The pressure is sought at which the density of HfTaNb2N4 (P2/m) comes to 11.294 g/cm³, within 0.020 g/cm³. The density is calculated with PET-OMat-S in UPET. Restriction: the setting is limited to 0, 2.5, 5 and 10 GPa.

The first run is at 5 GPa and gives 11.374 g/cm³. The value so far is too high. Since pressure raises the density, the next setting is 0 GPa, on the side this indicates. It gives 11.183 g/cm³. A straight line through the last two runs reaches the target at about 2.9 GPa. The nearest available setting is 2.5 GPa, which gives 11.280 g/cm³. The target is 11.294 g/cm³, and this result is within the tolerance. Total: three runs.